Minimum direct gap of ZnS (P3m1) as a function of shear strain between [1-100] and [11-20]

We want the shear strain between [1-100] and [11-20] at which ZnS (P3m1) has a minimum direct gap of 3.411 eV, to within 0.010 eV. The runs below use GLLB-SC in GPAW 26.7.0. The structures used here were first relaxed with PBE. The tabulated values were then calculated on those fixed structures. Only the settings 0, +2.25, +4.5 and +6.75 % can be used here, so any value in between has to be judged from these runs.

We start at 0 %. This gives 3.484 eV. Starting from an extreme setting, the first result was too high. Settings on that side are exhausted by definition, so we move inward to +2.25 %. The result there is 3.408 eV. That result is close enough to the target, and the search ends. An interpolation between the runs places an exact 3.411 eV at about +2.16 %.